GeSe (Pnma): finding the biaxial strain in the (100) plane that gives the wanted band gap

Target: a band gap of 1.02 eV for GeSe (Pnma), within 0.03 eV. To get there, the biaxial strain in the (100) plane is changed and each run is calculated in GPAW with GLLB-SC. Structures used here were first relaxed at the rev-vdW-DF2 level. We can set up runs at -2.4, -1.6, -0.8 and 0 % and at no other setting.

Starting at 0 %, the calculation gives 1.25 eV.
Too high on the first run, which already used an extreme setting. The remaining choices all lie on one side. Trying -0.8 %: 1.03 eV.
That meets the target: -0.8 %, with 1.03 eV, after two runs.